## Tuning the band gap of Cd4SiGeO8 (P2/m) through the biaxial strain in the (010) plane

To find the biaxial strain in the (010) plane at which Cd4SiGeO8 (P2/m) has a band gap of 2.137 eV, within 0.020 eV, a series of GLLB-SC calculations was run in GPAW. All crystals were first relaxed with HSE06, and the calculations were then performed on the relaxed structures. Only the settings 0, +0.8, +1.6 and +2.4 % were available for the runs.

A first calculation at 0 % returns 2.433 eV. The opening run sat at one end of the available settings, and the value it produced was too high. The remaining candidates all lie on one side, so +0.8 % comes next. Its result is 2.295 eV. From the last two runs, a linear estimate puts the target at about +1.72 %. The closest setting available is +1.6 %, and there the result is 2.145 eV. That value is close enough to the target of 2.137 eV, and no further runs are needed.